Question: which of 9 crystals of space group R-3 that contain oxygen has a volume per atom of 10.247 Å³, within 0.200 Å³? We calculate the volume per atom with PBEsol in VASP, one candidate at a time.

The mean atomic mass of every candidate is already known:

```
candidate,mean atomic mass (u)
CaSnO3,41.36
Li8CeO6,19.44
LaNbSn2O6,56.52
Na2NbBiO6,44.39
AgNbO3,49.75
Sc3BiO6,43.98
CaGeO3,32.14
Li8PtO6,23.11
CaPbO3,59.05
```

In earlier results for crystals of space group R-3 that contain oxygen, mean atomic mass and volume per atom mostly rise together: a higher mean atomic mass, a larger volume per atom. That tells us where to look. The first run, for CaPbO3, gives 14.419 Å³. Since that is too high, we pick a crystal with a lower mean atomic mass, namely CaGeO3 at 32.14 u. It gives 11.613 Å³. Too high, so we go to a lower mean atomic mass: Li8PtO6 (23.11 u), which gives 8.396 Å³. So this is where the search stops. Going by the results so far and the rule we used to pick candidates, the crystal we want should have a mean atomic mass between 23.11 u and 32.14 u. None of the untried candidates falls in that range. The closest we got was CaGeO3's, at 11.613 Å³.